## Dependence of the density of BiBr3 (P6_322) on biaxial strain in the (0001) plane

The biaxial strain in the (0001) plane at which the density of BiBr3 (P6_322) reaches 5.484 g/cm³, within 0.010 g/cm³, is sought by calculations with rev-vdW-DF2 in Quantum ESPRESSO. Only the settings -4.5, -3, -1.5 and 0 % are available for runs.

A value of 5.630 g/cm³ results from the initial run at -3 %. Because stretching a crystal usually lowers its density, and the value so far is too high, the search was moved to -1.5 %. A value of 5.557 g/cm³ was found. From a straight line through the two most recent results, the target is expected near 0.0 %. At 0 %, the closest available setting, 5.483 g/cm³ is obtained. The result is close enough to 5.484 g/cm³, so the search is ended. In total, three runs were made.